The aim was to find, among 14 germanium-doped crystals that contain nitrogen, a crystal whose substitution energy equals 3.971 eV to within 0.200 eV. Each candidate was calculated in turn using PET-MAD-S 1.6 in UPET.

Values of change in volume per atom for each candidate, taken from earlier calculations, are listed below.

```json
[
  {"candidate": "ScAl2InN4", "crystal structure": "R3m", "defect": "Ge-doped, cell of 32 atoms", "change in volume (%)": -1.624},
  {"candidate": "InN", "crystal structure": "zinc blende", "defect": "Ge-doped, cell of 32 atoms", "change in volume (%)": -2.270},
  {"candidate": "Ga3AsPN", "crystal structure": "P3m1", "defect": "Ge-doped, cell of 24 atoms", "change in volume (%)": 1.034},
  {"candidate": "TaMoCN", "crystal structure": "R3m", "defect": "Ge-doped, cell of 28 atoms", "change in volume (%)": 4.660},
  {"candidate": "Sc3AlN4", "crystal structure": "Cmmm", "defect": "Ge-doped, cell of 32 atoms", "change in volume (%)": 5.476},
  {"candidate": "Al2GaN3", "crystal structure": "P6_3mc", "defect": "Ge-doped, cell of 48 atoms", "change in volume (%)": -0.198},
  {"candidate": "AlInSbN", "crystal structure": "R3m", "defect": "Ge-doped, cell of 28 atoms", "change in volume (%)": -2.305},
  {"candidate": "Al2Ga4As5N", "crystal structure": "Pm", "defect": "Ge-doped, cell of 24 atoms", "change in volume (%)": 0.375},
  {"candidate": "Ti2CN", "crystal structure": "P4/mmm", "defect": "Ge-doped, cell of 32 atoms", "change in volume (%)": 3.772},
  {"candidate": "GaInN2", "crystal structure": "Cm", "defect": "Ge-doped, cell of 36 atoms", "change in volume (%)": -0.160},
  {"candidate": "B2PN", "crystal structure": "P3m1", "defect": "Ge-doped, cell of 36 atoms", "change in volume (%)": 0.475},
  {"candidate": "Al5Ga3N8", "crystal structure": "Cm", "defect": "Ge-doped, cell of 32 atoms", "change in volume (%)": -0.303},
  {"candidate": "Hf4CN3", "crystal structure": "Pm-3m", "defect": "Ge-doped, cell of 32 atoms", "change in volume (%)": 4.062},
  {"candidate": "AlBN2", "crystal structure": "P3m1", "defect": "Ge-doped, −1% biaxial strain in the (0001) plane, cell of 36 atoms", "change in volume (%)": 1.279}
]
```

The selection relied on a trend seen in earlier results for germanium-doped crystals that contain nitrogen, in which a larger change in volume per atom usually accompanies a higher substitution energy.

The search started with Ge-doped Sc3AlN4, yielding 8.291 eV.

The result lies above the target. The next candidate, Ge-doped B2PN, has a smaller change in volume per atom (0.475 %) and gave 2.962 eV.

Linear estimation from the two most recent results points to a change in volume per atom of about 1.422 %. Among the remaining crystals, Ge-doped AlBN2, with 1.279 %, is closest and gave 1.367 eV.

The calculation for Ge-doped AlBN2 moved the result in the wrong direction, showing that other factors besides the change in volume per atom play a part. The search went on. To raise the value, a candidate with a larger change in volume per atom was selected. Ge-doped Ti2CN, with 3.772 %, gave 3.933 eV.

This crystal thus satisfies the target of 3.971 eV and concludes the search.